## The thickness of a film with (010) faces required for a set mean nearest-neighbour distance in Sc2GeTe2Se2 (Imm2)

For Sc2GeTe2Se2 (Imm2), the mean nearest-neighbour distance depends on the thickness of a film with (010) faces. Using PBEsol in the unnamed plane-wave code, we search for the thickness of a film with (010) faces that gives 2.655 Å, within 0.001 Å. Consider only 5.7, 8.5, 11.4 and 14.2 Å, since runs at any other setting are not possible here.

We begin at 14.2 Å and obtain 2.671 Å. At the outermost setting the value is too high. The remaining candidates all lie on one side, and the next is 11.4 Å. This run gives 2.666 Å. The change was in the right direction but insufficient. Continuing to 8.5 Å gives 2.657 Å. Right direction, too small a step. At 5.7 Å the calculation gives 2.654 Å. The tolerance is satisfied, and the search is complete.